## The pressure needed for a given volume per atom of Sr2CrN3 (P-1)

The aim is a volume per atom of 14.2 Å³ for Sr2CrN3 (P-1), within 0.1 Å³, by changing the pressure. Each setting was calculated with PET-OMat-S, using UPET. Keep in mind that we can only run the calculations at 0, 3, 6 and 12 GPa, so the answer has to be one of those settings.

I started at 0 GPa, which gives 15.8 Å³. The current result is too high, and pressure lowers the volume per atom. Putting those two together, the next setting to try was 6 GPa. It gave 14.9 Å³. The last two points, joined by a straight line, hit the target at about 10.7 GPa. The nearest setting to that is 12 GPa, which comes out at 14.2 Å³. This is close enough to the target of 14.2 Å³, and the search ends after three runs.